The task is to find, among 13 crystals that contain bismuth, one whose Young's modulus is 41 GPa, within 4 GPa. I calculate candidates one by one with CHGNet 0.3.0 in the chgnet package. The volume per atom of each candidate is known from earlier calculations and appears in the table below.

```
candidate              volume per atom (Å³)
BiAsO4 (Cmcm)                          16.2
InFe2BiO6 (R3)                         12.3
La2TiBiO6 (R3)                         16.0
ScNiBi (half-Heusler)                  20.5
Sc2TiBiO6 (R3)                         12.7
ScFe2BiO6 (R3)                         12.1
AlFe2BiO6 (R3)                         11.4
YBi (rock salt)                        32.0
Bi2TeO2 (I4/mmm)                       21.0
LaBi (rock salt)                       36.4
NiBiO3 (R3m)                           12.3
LaFe2BiO6 (R3)                         12.7
Sr3BiP (Pm-3m)                         38.3
```

Among crystals that contain bismuth, a larger volume per atom mostly goes with a lower Young's modulus, according to earlier results. That guides which candidate I try.

1. First comes ScFe2BiO6. Its Young's modulus is 106 GPa.
2. The value is too high. Next is YBi, with a larger volume per atom of 32.0 Å³, and it gives 35 GPa.
3. Too low, so I move to a smaller volume per atom. ScNiBi has 20.5 Å³ and comes out at 38 GPa.

This meets the target 41 GPa within the tolerance, and the search ends with this crystal.